### Screening crystals that contain magnesium by band gap

Among 11 crystals that contain magnesium, we look for one with a band gap of 2.5 eV ± 0.2 eV. Candidates are calculated one by one with PBE in CP2K 2026.2.

The table lists the known mean atomic mass of each candidate.

| candidate | structure | mean atomic mass (u) |
|---|---|---|
| MgCdCo4O8 | F-43m | 36 |
| Mg3ZnS4 | P-6m2 | 33 |
| MgZr2ZnO6 | R3 | 37 |
| MgSnO2 | Cm | 44 |
| MgCd2Ag4Sn | R-3m | 100 |
| Mg4ZnO5 | I4/mmm | 24 |
| LaMgBiSb | P4/nmm | 123 |
| Sr2MgMoO6 | I4/m | 39 |
| LiMgF3 | cubic perovskite | 18 |
| MgCd4TeS4 | I-4m2 | 73 |
| MgSnO2 | P-6m2 | 44 |

Earlier results for crystals that contain magnesium show that those with a higher mean atomic mass mostly have a smaller band gap. This guides the choice.

The search starts with MgCd4TeS4, which gives 0.6 eV. To raise the result, the next crystal has a lower mean atomic mass: Sr2MgMoO6, 39 u, giving 2.2 eV. By a straight line through the last two points, the target lies near a mean atomic mass of 33 u. Mg3ZnS4, with 33 u, comes closest and gives 1.5 eV. Against the rule of thumb, the result for Mg3ZnS4 lies further from the target. Mean atomic mass alone does not decide the outcome, and the search goes on. To raise the result, the next crystal has a lower mean atomic mass: LiMgF3, 18 u, giving 5.7 eV. Linear estimate from the last two results: mean atomic mass about 29 u. The nearest remaining candidate, Mg4ZnO5 at 24 u, gives 2.5 eV. That is the crystal we were looking for, found after five runs.